The aim is to find, among 12 crystals of four elements, a crystal whose effective electron mass is 0.25 mₑ to within 0.02 mₑ. Candidates are calculated one after another using rVV10 in the unnamed code. Previous calculations give the following band gaps for the candidates.

```
candidate           band gap (eV)
H4SeCN2 (Pmc2_1)             2.63
Y3GeSbS7 (P3m1)              1.09
HfTi2GeO8 (Pmm2)             1.86
Si3GeSn2C6 (P-62m)           0.89
Bi4Te2SeS3 (Pm)              0.77
RbKAl2Br8 (Cmmm)             2.01
InBiTeS2 (Pm)                0.46
WMoSe2S2 (P-6m2)             0.77
PbAs2Te2O2 (R-3m)            0.50
HfGe3Sn2O9 (P4mm)            1.53
GaBPN (P-6m2)                0.88
Cd2AsPSe6 (R3)               0.75
```

Earlier results for crystals of four elements show that those with a larger band gap mostly also have a larger effective electron mass. This relation guides the choice of the next candidate.

Si3GeSn2C6 is calculated first. Its effective electron mass is 0.42 mₑ.

The value lies above the target. Moving to a smaller band gap, the next choice is Cd2AsPSe6 (band gap: 0.75 eV), with the result 0.15 mₑ.

The value lies below the target. Moving to a larger band gap, the next choice is GaBPN (band gap: 0.88 eV), with the result 0.25 mₑ.

This crystal therefore meets the requirement, and the search concludes after three runs.